**The search for a given mean nearest-neighbour distance among crystals of space group P2/m**

This section searches 10 crystals of space group P2/m for one whose mean nearest-neighbour distance equals 2.6320 Å, allowing a deviation of 0.0300 Å. Each candidate is calculated separately in CP2K with PBE+D3. Values of the mean atomic mass, available beforehand for every candidate, are collected in the table below.

```
candidate   mean atomic mass (u)
GaCuH4O4                      20
Ca4SnPbO8                     44
LiAg2                         74
GeSn3Se8                      88
CaMgCd2Cl8                    48
BaSrBi4O12                    70
GeSn3O8                       46
BaSrSb4O12                    50
SnSeS                         77
Al5Hg                         56
```

The choice of candidates draws on earlier results for crystals of space group P2/m, which indicate that a higher mean atomic mass mostly goes together with a larger mean nearest-neighbour distance.

For GeSn3Se8, the first crystal considered, the mean nearest-neighbour distance comes out as 2.6853 Å. This value is too high, so a crystal with a lower mean atomic mass is considered next: SnSeS, whose mean atomic mass is 77 u. It gives 2.6657 Å. A straight line through the last two results places the target at a mean atomic mass of about 58 u. Of the remaining candidates, Al5Hg comes nearest, with 56 u, and it gives 2.7989 Å. With Al5Hg, the result diverged from the target in spite of the rule of thumb, which suggests that more than the mean atomic mass is involved. To lower the result, a candidate with a lower mean atomic mass is selected, namely CaMgCd2Cl8 (48 u). It yields 2.6310 Å. With this result, the crystal sought has been found, the target of 2.6320 Å having been met after four runs.